**Finding the biaxial strain in the (0001) plane at which ZrHfTiN3 (P3m1) reaches a target volume per atom**

For ZrHfTiN3 (P3m1), the biaxial strain in the (0001) plane giving a volume per atom of 10.845 Å³ within 0.020 Å³ is located with LDA calculations in VASP. Computations were restricted to -1.6, -0.8, 0, +0.8 and +1.6 %.

We start at 0 %, which gives 10.654 Å³. +0.8 % is chosen next because the value is too low and stretching a crystal usually gives it more volume. It gives 10.756 Å³. A linear estimate from the last two runs puts the target at about +1.50 %. The nearest setting available is +1.6 %, which gives 10.858 Å³. This lies within tolerance, so the search stops after three runs.

Below, each run is listed in the order in which it was carried out.

```
strain (%)  volume per atom (Å³)
0                         10.654
0.8                       10.756
1.6                       10.858
```